## The biaxial strain in the (001) plane that brings K2Te (antifluorite) to a chosen volume per atom

The volume per atom of K2Te (antifluorite) should come to 45.147 Å³, within 0.100 Å³. The question is which biaxial strain in the (001) plane achieves this, and r2SCAN calculations in VASP settle it. The calculations could be run only at -2, -1, 0, +1 and +2 %.

At 0 %, the first calculation yields 45.724 Å³. The result is too high. Basic physics says that stretching a crystal usually gives it more volume. This makes −1 % the sensible next setting. It returns 45.172 Å³. This meets the target closely enough, and the search ends.